Among 12 crystals of three elements, we look for a band gap of 2.48 eV. Anything within 0.10 eV will do. The band gap comes from LDA calculations in the unnamed code, done for one candidate after another. The table below lists the volume per atom for each candidate. These values come from earlier calculations.

| candidate | volume per atom (Å³) |
|---|---|
| CaC4O4 (I4_1/amd) | 12.9 |
| GaIn15O24 (R-3) | 12.5 |
| LaIrSi3 (I4mm) | 17.5 |
| Ga2AsN (Cm) | 15.8 |
| ZnGeP2 (I-42d) | 19.2 |
| BaTiO3 (R3m) | 12.3 |
| BiClO (P4/nmm) | 17.7 |
| Al2SiO5 (Pnnm) | 10.5 |
| Ga3AlN4 (Cm) | 10.8 |
| SrFe2As2 (I4/mmm) | 16.8 |
| In2Ni3S2 (R-3m) | 15.1 |
| RbAuBr3 (cubic perovskite) | 28.7 |

Here a rule from crystals of three elements helps. As the volume per atom goes up, the band gap mostly goes down in these crystals. We choose accordingly.

Our first calculation is for ZnGeP2. It gives 1.06 eV. Since the value is too low, a crystal with a smaller volume per atom is chosen next. This is In2Ni3S2, with 15.1 Å³, and it gives 0.00 eV. With In2Ni3S2, we got further from the target, not closer. The rule of thumb failed here. Other factors matter besides the volume per atom. The search continues. With the result below the target, the search moved to Ga3AlN4, whose volume per atom is smaller at 10.8 Å³, and obtained 2.47 eV. So this is the crystal that matches the target of 2.48 eV. The search ends.